For BeSe (zinc blende), the strain along [111] under uniaxial stress is sought at which the maximum zone-centre phonon frequency without LO shift comes to 542.40 cm⁻¹ (within 2.00 cm⁻¹). Calculations with PBEsol in VASP 6.6.1 were used for this. It should be kept in mind that calculations are possible at -3.6, -2.4, -1.2 and 0 % and at no other settings.

At -1.2 %, a value of 520.34 cm⁻¹ is obtained.

This is too low, and from one run the direction to go is not known, so a second run is made at -3.6 %. It gives 541.10 cm⁻¹.

With 541.10 cm⁻¹ at -3.6 %, the target of 542.40 cm⁻¹ is met. In total, two runs were needed.